HfV5CN5 (P3m1): matching a target mean nearest-neighbour distance by adjusting the biaxial strain in the (0001) plane

Using VASP with r2SCAN, we search for the biaxial strain in the (0001) plane at which HfV5CN5 (P3m1) has a mean nearest-neighbour distance of 2.0800 Å, to within 0.0020 Å. Runs can be done at -3.6, -2.4, -1.2 and 0 %, but not at any setting in between or beyond.

We start at 0 % and get 2.0917 Å. So far the value is too high. Since stretching a crystal usually moves its atoms apart, the next setting to try is −1.2 %, which gives 2.0800 Å. That is close enough to the target of 2.0800 Å, so the search ends after two runs.